We sought, among 13 crystals of three elements, a crystal with a degree of spin polarisation near the Fermi level of 51.8 % to within 4.0 %. Candidates were calculated one after another with PBE+rVV10L using VASP. Prior to these calculations, the geometries were relaxed with PBEsol.

For all candidates, the mean atomic mass is known in advance, as listed below.

| candidate | structure | mean atomic mass (u) |
|---|---|---|
| SrRuO3 | cubic perovskite | 47.34 |
| SrRuO3 | Imma | 47.34 |
| NbVO4 | Cmmm | 34.64 |
| BaRuO3 | cubic perovskite | 57.28 |
| TiTaO4 | Cmmm | 48.80 |
| CrFeGe | P-62m | 60.16 |
| LaFeO3 | cubic perovskite | 48.55 |
| TiVO4 | Cmmm | 27.13 |
| VWO5 | Amm2 | 44.97 |
| YScFe4 | F-43m | 59.54 |
| LaFeO3 | R-3c | 48.55 |
| SrRuO3 | I4/mcm | 47.34 |
| K3CoF6 | Fm-3m | 29.02 |

Earlier results establish a tendency within crystals of three elements: those with a higher mean atomic mass mostly have a lower degree of spin polarisation near the Fermi level. The candidates were chosen with this in mind.

For VWO5, the first candidate, the calculation yields 69.3 %. The value lies above the target. The next candidate, TiTaO4, has a higher mean atomic mass of 48.80 u and gives 49.7 %. The result lies within the tolerance, and this crystal is therefore the one sought.